### Finding the right biaxial strain in the (0001) plane for a target minimum direct gap in MgBr2 (CdI2 type)

For MgBr2 (CdI2 type), I searched for the biaxial strain in the (0001) plane that sets its minimum direct gap to 5.63 eV, within 0.01 eV, using HSE06@PBE in GPAW 26.7.0. The atomic positions and cells had been relaxed with PBE+D3(BJ) before I ran these calculations. I could only run the calculations at -1, -0.5, 0, +0.5 and +1 %, so the answer has to come from those settings.

At +1 %, the result is 5.41 eV. Because I had started at an extreme setting and fallen short, there was only one direction left to go. I moved to 0 % and obtained 5.55 eV.

Drawing a straight line through the last two results, I expect the target near -0.57 %. I ran the closest available setting, -0.5 %, and got 5.62 eV. This falls within the tolerance, and I stopped there.